Which of these 10 crystals that contain gallium has a minimum direct gap of 1.601 eV, within 0.080 eV? We find out by running r2SCAN in VASP 6.6.1 on one candidate at a time.

We know the volume per atom of every candidate from earlier calculations. The table shows them.

| candidate | structure | volume per atom (Å³) |
|---|---|---|
| Ga2CS | P3m1 | 16.1 |
| YAl2GaN4 | C2/m | 10.2 |
| AlGa3In2N6 | P3m1 | 12.6 |
| Mg2Al3GaO8 | R-3m | 9.7 |
| AlGaIn4Sb6 | Pm | 33.1 |
| Ga5As4P | Imm2 | 22.2 |
| Al4GaSb2As3 | R3m | 25.5 |
| GaP | R-3m | 20.3 |
| GaAgSe2 | I-42d | 24.9 |
| AlGa6Sb7 | Imm2 | 29.0 |

Here the volume per atom helps us. For crystals that contain gallium, earlier results show that a larger volume per atom mostly means a smaller minimum direct gap, so we pick candidates accordingly.

Our first calculation, for Ga5As4P, gives a minimum direct gap of 1.177 eV. Since we're below the target, we try GaP, with its smaller volume per atom of 20.3 Å³. It gives 1.585 eV. So this is the crystal we are looking for, and we stop after two runs.